Screening crystals of space group R-3m that contain fluorine for a specified band gap

Which of 12 crystals of space group R-3m that contain fluorine has a band gap of 4.7 eV, within 0.2 eV? The band gap is calculated with G0W0@PBE in VASP, one candidate at a time. Structures were relaxed beforehand with PBEsol. The mean atomic mass of each candidate is already known:

| candidate | mean atomic mass (u) |
|---|---|
| NaBrF2 | 35.2 |
| BaCdF4 | 54.3 |
| KAuF6 | 43.8 |
| BaSrF4 | 50.2 |
| NaHF2 | 15.5 |
| HgPtF6 | 63.7 |
| AgHF2 | 36.7 |
| SrCaF4 | 33.9 |
| CaPbF4 | 53.9 |
| BaHgF4 | 69.0 |
| SrPbF4 | 61.8 |
| PtPbF6 | 64.5 |

Within crystals of space group R-3m that contain fluorine, earlier results show mean atomic mass and band gap mostly moving in opposite directions, a higher mean atomic mass with a smaller band gap. This guides the search.

1. The first candidate is BaCdF4, with a band gap of 6.5 eV.
2. This is too high, so the next candidate has a higher mean atomic mass: PtPbF6, with 64.5 u. It gives 4.5 eV.

That is close enough to the target, and this crystal is the one looked for.